## Finding the share of Pb replaced by Ge that gives Mg2Pb (antifluorite) a chosen lattice parameter a

This search looks for the share of Pb replaced by Ge at which the lattice parameter a of Mg2Pb (antifluorite) equals 6.48 Å, to within 0.02 Å. All runs are done with PET-OMAD-S in UPET. The available settings are 0, 25, 50, 75 and 100 %, and no others can be run.

The first setting is 25 %, and it gives 6.71 Å. The value lies above the target. Since the direction is not yet known, a second run follows at 50 %. It gives 6.60 Å. A straight line through the last two points crosses the target at about 77 %. Of the available settings, 75 % is nearest. It gives 6.48 Å. This is within the tolerance, and the search ends after three runs.